### Which strain along [001] under uniaxial stress gives TaNbO5 (Pmn2_1) the volume per atom I want

To find the strain along [001] under uniaxial stress at which the volume per atom of TaNbO5 (Pmn2_1) comes to 14.008 Å³, give or take 0.009 Å³, I did a series of PET-MAD-S 1.6 runs in UPET. Runs are possible at 0, +1, +2 and +3 % and at no other settings.

First run: 0 %, result 13.895 Å³. The result so far is too low. Since stretching a crystal usually gives it more volume, I moved to +2 %, which gives 13.982 Å³.

Drawing a straight line through the last two results puts the target near +2.6 %. So next is +3 %, giving 14.026 Å³. The two neighbouring settings +2 % and +3 % enclose the target of 14.008 Å³, but both results miss it by more than the tolerance. The best I have is +3 %, which gives 14.026 Å³. By linear interpolation, the target would sit at about +2.6 %.